We sought the share of In replaced by Pb at which the volume per atom of InFe (P6/mmm) reaches 19.908 Å³, within 0.100 Å³. The volume per atom was calculated with SOGGA11 in VASP 6.6.1. Only 0, 16.7, 50, 83.3 and 100 % are available as settings for the runs.

At 0 %, the result is 19.279 Å³. The result of the first run was too low. That run used a setting at the end of the range, so only one side was left to search. With 50 %, the value was 19.642 Å³. A straight line through the last two runs points to about 87 %. The run at 83.3 %, the nearest setting, gives 20.220 Å³. The target of 19.908 Å³ lies between the results for 50 % and 83.3 %. These settings are neighbours. Neither result is within the tolerance, so the search ends without a match. The closest result, 19.642 Å³, came from 50 %. Interpolating linearly between the two gives about 65 %.

The table summarizes the runs described above in chronological order.

```
share replaced (%)  volume per atom (Å³)
0                                 19.279
50                                19.642
83.3                              20.220
```